Aim: find the pressure at which K2PbClF6 (Fm-3m) has a lattice parameter a of 9.19 Å, within 0.01 Å, using PBEsol in Quantum ESPRESSO. Calculations can be done at 0, 0.5, 1 and 2 GPa and at no other settings.

A first run at 0 GPa yields 9.43 Å. Pressure usually shortens the lattice parameters. With the current value too high, the next setting is 0.5 GPa, which yields 9.35 Å. The last step moved toward the target but fell short, so the next run is at 1 GPa, further on. It gives 9.29 Å. A straight line through the last two runs reaches the target at about 1.83 GPa. The nearest available setting, 2 GPa, gives 9.19 Å. That is close enough to the target of 9.19 Å, and the search stops after four runs.